Which of 17 films that contain aluminium has an electron affinity of 4.9 eV, within 0.1 eV? We calculate the electron affinity with r2SCAN in VASP, one candidate at a time. The structures were not relaxed with the method used for these calculations. They come from an earlier relaxation with PBEsol.

The band gap of each candidate is known from earlier calculations and is listed in the table below.

```
candidate,crystal structure,film,band gap (eV)
AlGaPN(11-20),P3m1,5.2 Å,1.54
AlN(001),rock salt,8.1 Å,3.81
Al2O3(11-20),R-3c,7.2 Å,3.90
AlGaIn3P5(010),Imm2,6.0 Å,0.52
YAlN2(11-20),P3m1,6.9 Å,2.01
AlP(110),zinc blende,9.7 Å,1.31
AlHO2(010),Pnma,4.3 Å,4.56
ScAlN2(010),Pmmn,4.4 Å,1.96
AlGaO3(11-20),R3c,9.8 Å,2.85
AlIn4As5(100),I-4m2,4.3 Å,1.80
Al3In2AsP4(11-20),R3m,8.0 Å,1.66
Al4SbAs2P(11-20),R3m,6.1 Å,0.25
InAlSb2(11-20),R3m,4.5 Å,1.50
AlGaInN3(001),P2_1,4.9 Å,1.68
ScAl2N3(10-10),–,"8 Å, Sc at the surface",1.97
AlGa2AsP2(010),Cm,7.8 Å,1.45
Sc3AlInN5(010),Cm,6.7 Å,2.05
```

For films that contain aluminium, earlier results suggest that the electron affinity is mostly smaller where the band gap is larger. We use this as a guide.

1. Starting with Al2O3(11-20), we obtain 3.3 eV.
2. The value is too low. AlGaO3(11-20), whose band gap is smaller at 2.85 eV, comes next and gives 4.5 eV.
3. A linear estimate from the last two results places the target near a band gap of 2.50 eV. The nearest remaining candidate is Sc3AlInN5(010) (2.05 eV), which yields 2.1 eV.
4. Contrary to the rule of thumb, Sc3AlInN5(010) takes us away from the target. More than the band gap is at play, so the search continues. Because the last result is too low, the next choice is Al4SbAs2P(11-20), a crystal with a smaller band gap (0.25 eV). It gives 5.1 eV.
5. From a straight line through the two most recent results, the target corresponds to a band gap of about 0.37 eV. The closest remaining crystal is AlGaIn3P5(010) (0.52 eV), with a result of 4.9 eV.

That is within the tolerance, so the search ends with this crystal.